Strain along [100] under uniaxial stress as a control on the band gap of BPO4 (I222)

For BPO4 (I222), the question is which strain along [100] under uniaxial stress yields a band gap of 6.49 eV within 0.03 eV. Calculations with rSCAN, carried out in VASP 6.6.1, provide the answer. Before these calculations, the crystal structures had been relaxed with PBE+D3(BJ). No settings other than -1.5, 0, +1.5 and +3 % were considered in the runs.

The search opens with a run at 0 %, which gives 6.63 eV. The value lies above the target. Since one run alone cannot show the direction, we try +1.5 % next and obtain 6.47 eV. With the result now inside the tolerance, the search ends. It required two runs in all. To reach exactly 6.49 eV, an interpolation between the runs suggests a setting of about +1.31 %.